Out of 11 crystals that contain silicon, we look for one with a volume per atom of 16.2 Å³, within 0.6 Å³, and compute the volume per atom one candidate at a time with PBE in VASP 6.6.1. We already know the mean atomic mass of every candidate, so we list it here:

```
candidate  structure  mean atomic mass (u)
SiP2            Pnnm                    30
Si2Br         P3_121                    45
MgSi3N            Pm                    25
Si2C3       P6_3/mmc                    18
In2SiS          Pbam                    72
Si3Sn          P-4m2                    51
Si4N            Immm                    25
Sc2SiS        P6/mmm                    38
Ti3Pd2Si      P6/mmm                    64
SiBi2Te5        I4mm                   136
Cd2Si3          R-3m                    62
```

Here the mean atomic mass helps us. For crystals that contain silicon, earlier results show that a higher mean atomic mass mostly means a larger volume per atom, so we pick candidates accordingly.

We start with Cd2Si3, and its volume per atom comes out at 20.7 Å³.

That is too high, so we pick a crystal with a lower mean atomic mass: Sc2SiS, at 38 u, which gives 24.8 Å³.

For Sc2SiS, the value drifts away from the target, which tells us mean atomic mass is not the only thing that counts. We carry on with the search. Since we're above the target, we try Si2C3, with its lower mean atomic mass of 18 u. It gives 13.1 Å³.

That is too low, so we pick a crystal with a higher mean atomic mass: SiP2, at 30 u, which gives 16.2 Å³.

That matches what we want, so this crystal is our answer.